Screening crystals of space group P-3m1 by density

This search goes through 10 crystals of space group P-3m1, calculating one density at a time with r2SCAN in VASP, until one comes within 0.4 g/cm³ of 20.6 g/cm³. Before the search begins, the mean atomic mass is known for every candidate. The table lists these values.

| candidate | mean atomic mass (u) |
|---|---|
| In3Pd2 | 111 |
| PdIr5 | 178 |
| SrCa2P2 | 46 |
| Rh3Si2 | 73 |
| Hf2CN | 96 |
| Zn2Al3 | 42 |
| Sr4Nb2O9 | 45 |
| Hf3Mo3C2N4 | 75 |
| Cs3Cd2PbF9 | 67 |
| Fe3Co4Ni2Si3 | 50 |

The choice of candidate is guided by earlier results for crystals of space group P-3m1, in which a higher mean atomic mass mostly came with a higher density.

We begin with Sr4Nb2O9. Its density comes out as 4.9 g/cm³.

The value lies below the target. We therefore choose a crystal with a higher mean atomic mass, namely In3Pd2 (111 u), which gives 9.2 g/cm³.

Since the result is below the target, we look for a higher mean atomic mass. PdIr5, at 178 u, gives 20.6 g/cm³.

With a result this close to 20.6 g/cm³, this crystal is the answer, found after three runs.